### Choosing the share of Cl replaced by Br for a desired band gap in BeCl2 (Ibam)

Using PBE+D3(BJ) as run in VASP 6.6.1, calculations are performed for BeCl2 (Ibam) at several values of the share of Cl replaced by Br until its band gap lies within 0.06 eV of 5.75 eV. Runs can be carried out only at 0, 25, 50, 75 and 100 %, so the answer has to be found among these settings.

Starting at 0 %, the calculation returns 6.54 eV. The search began at one of the two extreme settings, and the value obtained there was too high. This leaves only the settings on a single side as options, and 25 % was run next. It gave 6.07 eV.

By a linear estimate from the two most recent runs, the target lies at about 42 %. The calculation at the nearest available setting, 50 %, gives 5.78 eV. With this result the target of 5.75 eV is met within the tolerance, and the search ends.

The following table gathers the runs described above and gives them in the order in which they were done.

```
share replaced (%)  band gap (eV)
0                            6.54
25                           6.07
50                           5.78
```